**Which share of S replaced by Se gives Na2Cd3S4 (P-43m) the formation energy we want?**

Calculations with PET-OMAD-S, run in UPET, are used here to find the share of S replaced by Se that brings the formation energy of Na2Cd3S4 (P-43m) to −0.7008 eV/atom within 0.0020 eV/atom. The search is confined to 0, 25, 50, 75 and 100 %, as these are the only settings at which runs can be made.

To begin with, a calculation at 100 % yields −0.6682 eV/atom. With the first run at a limit of the range and its value too high, the remaining candidates all lie on one side. Trying 75 % next gives −0.6798 eV/atom.

Going by a straight line through the last two runs, the target should be near 30 %. The nearest setting, 25 %, produces −0.7007 eV/atom. This lands close enough to the target of −0.7008 eV/atom, and the search stops there.